Using PBEsol in VASP, runs at several settings of the biaxial strain in the (0001) plane are made until the density of Ag2AuSn (P3m1) lies within 0.006 g/cm³ of 11.688 g/cm³. The available settings are limited to 0, +0.5, +1 and +1.5 %.

The first run, at +1.5 %, gives 11.595 g/cm³. It is known that stretching a crystal usually lowers its density. With the value so far too low, the search moves to +0.5 %, which yields 11.688 g/cm³. With this result inside the tolerance, the search is complete after two runs.